### Adjusting the biaxial strain in the (001) plane to set the density of ZrGeO4 (I4_1/a)

In this section, the biaxial strain in the (001) plane was sought at which the density of ZrGeO4 (I4_1/a) reached 5.99 g/cm³ to within 0.02 g/cm³. The runs were made with rigid-ion Morse in LAMMPS. Calculations could be performed at 0, +1.5, +3 and +4.5 %, and at these settings alone.

The search began at +4.5 %, where the value came out at 5.64 g/cm³. So far the result had been too low. It is known that stretching a crystal usually lowers its density. The search therefore moved to +3 %, and this gave 5.75 g/cm³.

The last two runs, joined by a straight line, pointed to about −0.3 %. The next run was therefore made at 0 %, the nearest setting available, and gave 5.99 g/cm³. This lay within the tolerance of the target, and the search ended there after three runs.